Target: a mean nearest-neighbour distance of 2.5331 Å within 0.0010 Å for GaIn2AsP2 (Imm2). Variable: biaxial strain in the (001) plane. Calculations: PBE, ABINIT. Only the settings -0.75, 0, +0.75 and +1.5 % are available for calculation.

Starting at 0 %: 2.5189 Å. The value so far is too low. Since stretching a crystal usually moves its atoms apart, the next setting is +1.5 %, on the side this indicates. It gives 2.5332 Å. The target is 2.5331 Å, and this result is within the tolerance. Total: two runs. Interpolation between the runs places exactly 2.5331 Å at about +1.490 %.